# Finding the pressure at which RbCl (rock salt) reaches a target mean nearest-neighbour distance

We want the pressure at which RbCl (rock salt) has a mean nearest-neighbour distance of 3.2633 Å. A tolerance of 0.0050 Å is allowed. The runs use PBE in CP2K. Runs are possible only at 0, 0.5, 1 and 1.5 GPa.

We start at 0 GPa. The result is 3.3566 Å.

The value so far is too high. Since pressure usually brings the atoms closer together, the next setting is 1 GPa. It gives 3.2901 Å.

The linear estimate from the last two runs is about 1.40 GPa. We take 1.5 GPa, the closest available setting. The result is 3.2630 Å.

Close enough. The search stops after three runs.